Using the unnamed code and PBEsol, we sought the pressure at which the density of Cs4Au6S5 (P31m) comes to 6.904 g/cm³, with a tolerance of 0.040 g/cm³. The possible settings are 0, 0.5, 1 and 2 GPa, and no others.

At 0 GPa, the starting value is 6.439 g/cm³. Because pressure raises the density, a result that is too low points to 0.5 GPa. That run gives 6.686 g/cm³.

A straight line through the last two runs reaches the target near 0.94 GPa. The nearest available setting, 1 GPa, gives 6.894 g/cm³. The result is within tolerance, which ends the search after three runs.